**Which of the crystals that contain lithium has the wanted maximum zone-centre phonon frequency without LO shift?**

Which of these 12 crystals that contain lithium has a maximum zone-centre phonon frequency without LO shift of 416.27 cm⁻¹, within 20.00 cm⁻¹? To answer that, the candidates were calculated one at a time with SevenNet-l3i5+D3(BJ) in SevenNet.

We already have the bulk modulus of each candidate from previous calculations. They are:

```json
[
  {"candidate": "NaLiNbSbO6", "structure": "R3", "bulk modulus (GPa)": 141.6},
  {"candidate": "LiTaO3", "structure": "R3c", "bulk modulus (GPa)": 128.1},
  {"candidate": "NaLiAl2O4", "structure": "C2/m", "bulk modulus (GPa)": 145.8},
  {"candidate": "Li2TaNbO6", "structure": "P4mm", "bulk modulus (GPa)": 130.5},
  {"candidate": "Li3AgBr4", "structure": "R-3m", "bulk modulus (GPa)": 33.9},
  {"candidate": "Li2CdGeSe4", "structure": "I-42m", "bulk modulus (GPa)": 39.1},
  {"candidate": "KLiTaNbO6", "structure": "R3", "bulk modulus (GPa)": 73.0},
  {"candidate": "Na3LiS4", "structure": "P-3m1", "bulk modulus (GPa)": 30.5},
  {"candidate": "LiCd5O3F5", "structure": "R3m", "bulk modulus (GPa)": 69.5},
  {"candidate": "CaLiGaAs2", "structure": "P3m1", "bulk modulus (GPa)": 47.8},
  {"candidate": "LiBiSCl2", "structure": "Cmcm", "bulk modulus (GPa)": 32.6},
  {"candidate": "Li2MgSb2O7", "structure": "I4/mmm", "bulk modulus (GPa)": 110.6}
]
```

Earlier results for crystals that contain lithium show that those with a higher bulk modulus mostly have a higher maximum zone-centre phonon frequency without LO shift. That gives a sensible way to choose which candidate to try.

For the first run I took KLiTaNbO6, and the result is 769.87 cm⁻¹. The value is too high. Going to a lower bulk modulus leads to LiBiSCl2 at 32.6 GPa, which gives 442.05 cm⁻¹. The result is above the target. I therefore moved to a crystal with a lower bulk modulus, namely Na3LiS4 (30.5 GPa), which gives 407.07 cm⁻¹. This is close enough to the target of 416.27 cm⁻¹, so the search ends here, after three runs.